The task is to find the strain along [010] under uniaxial stress at which As2Se3 (C2/m) has a mean nearest-neighbour distance of 2.5466 Å, to within 0.0005 Å. The calculations use rev-vdW-DF2 in Quantum ESPRESSO. Keep in mind that runs exist only for -2, -1, 0, +1 and +2 %, so the answer must be one of these settings.

A first calculation at -1 % yields 2.5441 Å. Because stretching a crystal usually moves its atoms apart, a result that is too low tells us which side to search on. The next run uses +1 % and gives 2.5486 Å. A straight line through the last two runs reaches the target at about +0.1 %. The nearest available setting is 0 %, which gives 2.5466 Å. Since this lies within the tolerance, the search is finished.

For reference, the runs described in this section are listed below in the order they were performed.

| strain (%) | mean nearest-neighbour distance (Å) |
|---|---|
| -1 | 2.5441 |
| 1 | 2.5486 |
| 0 | 2.5466 |